# The change in volume per atom of Li2AuSn (F-43m) as a function of the pressure

At what pressure does the change in volume per atom of Li2AuSn (F-43m) come to -4.570 %, within a tolerance of 0.300 %? This is settled by calculations at the PET-OMat-S level in UPET 0.3.1. Calculations are, however, available only at 1.5, 3, 4.5 and 6 GPa, so the answer must be drawn from these settings alone.

We begin at 6 GPa, which gives -8.129 %.
4.5 GPa is taken next, because the first run, made at the outermost setting, returned a value that was too low and so left only one direction open. The value at 4.5 GPa is -6.423 %.
A linear estimate from the last two points places the target near 2.9 GPa, so the next run is at 3 GPa, the closest setting available. It gives -4.536 %.
This falls within the tolerance, and the search concludes after three runs.